### Finding the biaxial strain in the (010) plane that gives Pb6SeS5 (C2/m) a chosen strain normal to the plane

I tried to determine the biaxial strain in the (010) plane at which Pb6SeS5 (C2/m) reaches a strain normal to the plane of −0.57 %, allowing a deviation of 0.10 %. All runs were done with PET-OMat-S in UPET 0.3.1. My calculations are limited to the settings -1.5, -0.75, +0.75 and +1.5 %.

For a starting point I chose −0.75 %. This gave 0.58 %. The value so far was too high. Since a crystal that is stretched in a plane usually gets thinner across it, I moved to +0.75 %, which gave −0.62 %. That is close enough to the target of −0.57 %, and the search ended after two runs. Between the runs, the value should pass exactly −0.57 % at about +0.688 %, according to an interpolation.